The aim is to find the share of Ge replaced by Si for which Ge3N4 (P6_3/m) has a band gap of 4.908 eV, with a tolerance of 0.100 eV. Each run is a calculation with SCAN in VASP 6.6.1. Before these calculations, all structures had been relaxed with PBE. Results can be looked up for the settings 0, 33.3, 50, 83.3 and 100 %, but not for any intermediate setting.

At 33.3 %, the first run gives 2.997 eV. This value is too low. With only one run we cannot tell in which direction to move, so we try 0 % next and get 2.127 eV. The last step went the wrong way, so the next run is at 83.3 %, on the other side. It gives 4.361 eV. Right direction, not far enough. The next run is at 100 %, which gives 4.874 eV. That is close enough to the target of 4.908 eV, and the search ends after four runs.